ScGaN2 (R-3m): finding the pressure that gives the wanted lattice thermal conductivity at 300 K

The lattice thermal conductivity at 300 K of ScGaN2 (R-3m) should come to 16 W/(m K) (tolerance 1 W/(m K)). The pressure is varied, and each setting is calculated with PBEsol in Quantum ESPRESSO. The available settings are 0, 4, 8 and 16 GPa, and no others can be run.

Beginning with 0 GPa, the value comes out at 11 W/(m K). With the first run at the end of the range and the result too low, the search can only go one way. 4 GPa comes next and gives 13 W/(m K). The last two runs, joined by a straight line, put the target near 10.0 GPa. Next is 8 GPa, the nearest available, with 16 W/(m K). That is within the tolerance of the target, so the search stops here.